### A search among crystals of space group P-3m1 for a given elastic constant C33

This search looks among 10 crystals of space group P-3m1 for one with an elastic constant C33 of 321.9 GPa, within 10.0 GPa. Candidates are calculated one by one with LDA in SIESTA 5.4.2. Earlier calculations give the volume per atom of each candidate. The table lists these values.

```
candidate  volume per atom (Å³)
Mg3As2                   20.721
TiMoN2                    9.463
Mg2CdBi2                 27.649
SrMg2Bi2                 30.404
Sc2InN3                  11.412
ZrTiS4                   19.192
Sn3Te2Se                 29.376
In2SeS                   27.047
Al3Co2                   12.974
PtSnS4                   19.075
```

We choose candidates using a trend in earlier results for crystals of space group P-3m1. In these, the elastic constant C33 is mostly lower when the volume per atom is larger.

First, PtSnS4 is calculated. The result is 44.1 GPa. This is under the target. Next is Sc2InN3, with a smaller volume per atom of 11.412 Å³. The result is 403.2 GPa. Joining the last two results by a straight line points to a volume per atom near 13.147 Å³. Al3Co2 is nearest among those left, with 12.974 Å³, and gives 324.1 GPa. This crystal is the one we looked for. The search ends here.